**Solution: picking one of the crystals that contain lutetium with a set band gap**

Sought is a crystal among 11 crystals that contain lutetium whose band gap lies within 0.20 eV of 1.30 eV. Calculations use PBE in GPAW, one candidate after another. The crystal structures were relaxed beforehand with another method, LDA. Already available for every candidate is its mean atomic mass:

| candidate | structure | mean atomic mass (u) |
|---|---|---|
| Lu2AlGaO6 | P-6m2 | 54.3 |
| LaLuAl2O6 | R32 | 46.4 |
| Lu2Si3O9 | P6_3/mcm | 41.3 |
| Lu2GaBiO6 | P-6m2 | 72.5 |
| LuFeAsO | P4/nmm | 80.4 |
| LuAlO3 | R-3 | 50.0 |
| LuYTa2O8 | P2 | 62.8 |
| LuTaO4 | I-4m2 | 70.0 |
| LuZn3As2P | P-6m2 | 78.8 |
| LuCoTeSe | P3m1 | 110.1 |
| LuNi2B2C | I4/mmm | 54.3 |

Since earlier results for crystals that contain lutetium mostly pair a higher mean atomic mass with a smaller band gap, this trend directs the search.

1. First comes Lu2AlGaO6. Its band gap is 2.91 eV.
2. Since the value is too high, the search moves to a higher mean atomic mass. The choice is LuTaO4 (70.0 u), which gives 2.63 eV.
3. That is too high, so a crystal with a higher mean atomic mass comes next: LuZn3As2P, with a mean atomic mass of 78.8 u. It gives 0.77 eV.
4. From the last two results, a linear estimate points to a mean atomic mass of about 76.3 u. Of the remaining crystals, Lu2GaBiO6, at 72.5 u, is nearest. It gives 1.35 eV.

Match found. The search is complete after four runs.